The task is to find the biaxial strain in the (0001) plane that puts the Fermi velocity of TiAl (WC type) at 3.088 ×10⁵ m/s, with a tolerance of 0.010 ×10⁵ m/s. We calculate with PBEsol, using GPAW. The available settings are -3, -2, -1 and 0 %. There are no runs at any other setting.

The first run is at 0 % and gives 3.008 ×10⁵ m/s.

We started at one end of the settings and landed too low. So the search continues on the only side left, with -1 %, giving 3.086 ×10⁵ m/s.

Inside the tolerance. The search finishes after two runs.